Using rSCAN in GPAW 26.7.0, we looked for the share of C replaced by Ge at which the volume per atom of C (diamond) equals 5.670 Å³ to within 0.900 Å³. The settings open to us are 0, 37.5, 50, 87.5 and 100 %, and no runs are possible in between.

Starting from 37.5 %, the result is 10.184 Å³. That is above the target. To see which way the value moves, we also ran at 87.5 % and obtained 19.778 Å³. From a straight line through the previous two points, the target should lie at roughly 14 %. Running at the nearest setting, 0 %, gives 5.599 Å³. The result is within the tolerance, which completes the search after three runs.